Sought is the biaxial strain in the (001) plane that brings the mean nearest-neighbour distance of CdCuSn2O4 (Amm2) to 2.1078 Å, to within 0.0009 Å, as calculated with PBE in VASP. Only the following settings are available: 0, +0.8, +1.6 and +2.4 %.

To begin, 0 % is tried, giving 2.1019 Å.

The value so far is too low. Since stretching a crystal usually moves its atoms apart, the next setting is +1.6 %, which gives 2.1143 Å.

By a linear estimate from the last two runs, the target lies near +0.76 %. The closest setting available, +0.8 %, gives 2.1080 Å.

This is within the tolerance, so the search ends here.